I search for the biaxial strain in the plane normal to [001] that gives Pd (fcc) a pressure of 3.3 GPa, within 0.2 GPa. The runs use r2SCAN in the unnamed plane-wave code. I can run the calculations at -3, -2.5, -2, -1.5, -1 and −0.5 % and at no other settings.

I start at −2.5 % and get 2.7 GPa. At this point the result is too low, and stretching a crystal lowers the pressure in it. That points to −3 %, and the run there gives 3.4 GPa. That is within the tolerance, and the search stops here. By interpolation between the runs, the value would be exactly 3.3 GPa at about −2.929 %.